The aim here is to find the share of Se replaced by S that gives ZnIn2Se4 (P-42m) a band gap of 1.915 eV, within 0.030 eV. All runs use HSE06, in VASP. The available runs are limited to 0, 25, 50, 75 and 100 %.

A first run is made at 0 %. The result is 1.847 eV. The opening run used the extreme setting at one end. Its result was too low. So the search moves inward to 25 %. This gives 1.919 eV. That is within the tolerance, so no further run is needed.